**Screening crystals that contain arsenic for a target effective electron mass**

The task is to find, among 13 crystals that contain arsenic, a crystal with an effective electron mass of 0.091 mₑ to within 0.010 mₑ. Each candidate is calculated in turn with PBEsol in VASP 6.6.1. The minimum direct gap of each candidate is known from earlier calculations and is listed in the following table.

```
candidate	minimum direct gap (eV)
Al2Ga4SbAs4P (C2)	0.566
AlGa4As5 (Imm2)	0.606
Ga4In2AsP5 (Cm)	0.512
Al4GaSb2As3 (I-4m2)	0.640
GaAlAs2 (Pm)	0.878
K3As5O9 (P31m)	2.977
AlGa3As3P (R3m)	0.921
Al2InAs3 (I-4m2)	0.985
Ga2In3AsP4 (R3m)	0.438
Ca6AsPN2 (P4/mmm)	0.653
Al3InAs4 (P-43m)	1.300
GaBSbAs (R3m)	0.784
B5SbAs2P2 (R3m)	1.709
```

Among crystals that contain arsenic, a larger minimum direct gap has mostly gone with a larger effective electron mass in earlier results, which helped direct the search. The search starts with B5SbAs2P2, for which the effective electron mass is 0.306 mₑ. The value exceeds the target, so the next candidate has a smaller minimum direct gap. This is GaAlAs2, with 0.878 eV, and it gives 0.083 mₑ. This crystal therefore meets the target of 0.091 mₑ, which completes the search after two runs.